This search finds the shear strain between [1-100] and [0001] for which the mean nearest-neighbour distance of Ag3Bi2SbSe6 (P-3m1) equals 2.817 Å within 0.003 Å. Calculations: r2SCAN, VASP. The search is limited to 0, +1.2, +2.4 and +3.6 %. Runs at other settings are not possible.

We start at 0 %. The result is 2.884 Å. After a first run at the end of the range that came out too high, only one direction is left. +2.4 % gives 2.839 Å.

The linear estimate is about +3.6 %. We use +3.6 %, the nearest setting, and obtain 2.818 Å. That is close enough to 2.817 Å. The search stops after three runs.

The following table gives every run in sequence.

\begin{tabular}{lr}
\hline
strain (\%) & mean nearest-neighbour distance (Å) \\
\hline
0 & 2.884 \\
2.4 & 2.839 \\
3.6 & 2.818 \\
\hline
\end{tabular}